Which of 8 crystals of space group P-4m2 that contain germanium has a band gap of 0.229 eV, within 0.020 eV? To answer this, the band gap is calculated with LDA in GPAW for one candidate after another. Previous calculations provide the mean nearest-neighbour distance for all candidates, summarised here.

| candidate | mean nearest-neighbour distance (Å) |
|---|---|
| Si5Ge3 | 2.370 |
| Hf2SiGeS2 | 2.582 |
| SiGe3 | 2.403 |
| WSiGe2 | 2.403 |
| SiGe2Pb | 2.489 |
| Si7Ge | 2.348 |
| HfGeO4 | 1.934 |
| CdGeBi2 | 2.965 |

In earlier results for crystals of space group P-4m2 that contain germanium, the mean nearest-neighbour distance and the band gap mostly move in opposite directions, so that a larger mean nearest-neighbour distance tends to mean a smaller band gap. The candidates are picked with this in mind.

The search begins with Si7Ge. Its band gap is 0.391 eV. This is too high, so the next candidate has a larger mean nearest-neighbour distance: SiGe2Pb, whose mean nearest-neighbour distance is 2.489 Å. It gives 0.000 eV. That is too low. A candidate with a smaller mean nearest-neighbour distance is needed, so Si5Ge3 (2.370 Å) comes next and gives 0.353 eV. That is too high. A candidate with a larger mean nearest-neighbour distance is needed, so SiGe3 (2.403 Å) comes next and gives 0.227 eV. This is the crystal the search was looking for.